# Search over strain along [001] under uniaxial stress for a target band gap in ZnPdP4 (Pc)

Using PBE in SIESTA 5.4.2, the strain along [001] under uniaxial stress is varied until the band gap of ZnPdP4 (Pc) lies within 0.01 eV of 0.36 eV. Relaxation of the crystal structures had been done beforehand with PBEsol. Runs are possible at -3, -2, -1 and 0 % only, so the answer has to be one of these settings.

The search begins at 0 %, with a result of 0.50 eV. Starting at the edge of the range produced a result that was too high. The search therefore continues on the one remaining side with -2 %, for which the calculation gives 0.36 eV. With this value inside the tolerance, the search stops after two runs.